To find which of 11 crystals that contain barium has a band gap of 3.5 eV within 0.1 eV, I calculated the candidates one by one using SIESTA 5.4.2 at the PBE level.

The table below lists the formation energy of each candidate, taken from earlier calculations.

```
candidate,formation energy (eV/atom)
Ba2SrNb3O9 (P-3m1),-3.0395
Ba3ZrNb2O9 (Cmmm),-3.1856
BaAg2Se2 (P-3m1),-0.9089
BaSi2 (P4_132),-0.4425
Ba2SrHf3O9 (P4/mmm),-3.4705
BaSrTi2O6 (Pmm2),-3.2748
Ba2SrTi3O9 (Pmm2),-3.2666
Ba2FeSnO6 (P4/mmm),-2.0752
Ba2TaBiO6 (Fm-3m),-2.5935
Ba2SrTi3O9 (Cmmm),-3.3330
BaSrTi2O6 (Pm),-3.3476
```

Among crystals that contain barium, a higher formation energy has mostly gone with a smaller band gap in earlier results. This guided the choice of candidates. A first calculation for BaSi2 gave 0.0 eV. The value was too low. BaSrTi2O6 (Pm) has a lower formation energy (−3.3476 eV/atom) and gave 2.1 eV. This is too low, so I turned to a crystal with a lower formation energy: Ba2SrHf3O9, whose formation energy is −3.4705 eV/atom. It gave 3.5 eV. Its value matches the target of 3.5 eV within the tolerance, so this is the crystal I was looking for.